The question is at which strain along [001] under uniaxial stress the transverse strain of NaBr (rock salt) reaches 0.372 %, within 0.030 %. This is answered by calculations with WC in Quantum ESPRESSO 7.5. Only a fixed set of settings can be used for the runs, namely -2, -1, +1 and +2 %.

The initial run was done at +1 % and yields -0.166 %. The value so far is too low. Since a crystal that is stretched in one direction usually shrinks across it, the next run uses -1 %, which gives 0.173 %. A linear estimate from the last two runs puts the target at about -2.2 %. The closest setting available, -2 %, was used and gives 0.354 %. This falls within the tolerance, so the search is complete after three runs.